The question here is which of 8 crystals of space group Cmcm that contain oxygen has a density of 6.153 g/cm³, within 0.080 g/cm³. The density is calculated for one candidate at a time with vdW-DF-cx in SIESTA. Already known for every candidate, the mean atomic mass is given in the following table.

```
candidate,mean atomic mass (u)
NbCuSe2O7,38.8
WO3,58.0
NbAuSe2O7,50.9
TaNbO5,50.6
NaNbSe2O7,35.1
NbAgSe2O7,42.8
MgGeO3,29.0
LiNbSe2O7,33.6
```

The choice is guided by earlier results for crystals of space group Cmcm that contain oxygen, where the density is mostly higher when the mean atomic mass is higher. For NaNbSe2O7, the first crystal calculated, the density is 4.232 g/cm³. Since the result lies below the target, a crystal with a higher mean atomic mass is taken next: WO3, at 58.0 u, which gives 6.833 g/cm³. Drawing a straight line through the two most recent results places the target near a mean atomic mass of 52.0 u. The nearest remaining crystal is NbAuSe2O7, at 50.9 u, which yields 6.140 g/cm³. The result matches the target of 6.153 g/cm³ within the tolerance, so the search stops with this crystal.